### Selecting from films that contain antimony by ionisation energy

For 11 films that contain antimony, the question is which one has an ionisation energy of 4.89 eV, give or take 0.06 eV. The ionisation energy of each candidate is calculated in turn with PBE in GPAW.

Earlier calculations give the band gap for every candidate, as listed here.

```
candidate          crystal structure    film  band gap (eV)
B2SbAs(11-20)                    R3m   3.6 Å           1.15
K2Pb2SbP(11-20)                 P3m1   4.4 Å           0.81
Ga2InSbAs2(11-20)               P3m1   8.6 Å           0.84
In3Sb2P(100)                   I-4m2   6.8 Å           0.22
Al2GaSb2As(11-20)               P3m1   8.6 Å           0.85
AlGa2Sb2As(11-20)               P3m1   4.3 Å           1.33
AlGaIn2Sb4(010)                   Cm  11.4 Å           0.59
K2Sn2SbAs(11-20)                P3m1   8.7 Å           0.67
Al3Sb2P(100)                   I-4m2  10.6 Å           0.42
KSbS2(001)                      C2/c   8.9 Å           1.48
Al3Ga2Sb5(010)                    Cm   4.4 Å           1.24
```

Within films that contain antimony, earlier results point to a higher ionisation energy for those with a larger band gap, in most cases. This serves as a guide in the search.

First in line is B2SbAs(11-20), with an ionisation energy of 4.97 eV. The result exceeds the target. Moving to a smaller band gap, the next candidate is Al2GaSb2As(11-20) (0.85 eV), which gives 4.88 eV. With this result, the search has found its crystal.